Finding the pressure that gives Nb3WO8 (Cmmm) the wanted lattice parameter b

So here's the problem: for Nb3WO8 (Cmmm), what pressure gives a lattice parameter b of 6.970 Å, to within 0.004 Å? We'll work it out with PET-MAD-S 1.6 calculations in UPET 0.3.1. Runs exist for 0, 3, 6, 9 and 12 GPa. Those are the only settings we can pick from.

Our first setting is 0 GPa, and it gives 7.019 Å. The value so far is too high. We know that pressure usually shortens the lattice parameters, so the next setting should lie on the side that corrects this. That points to 3 GPa, which gives 6.994 Å. A straight line through the last two results hits the target at roughly 5.9 GPa. The nearest setting to that is 6 GPa, which gives 6.970 Å. This result is within the tolerance, which ends the search.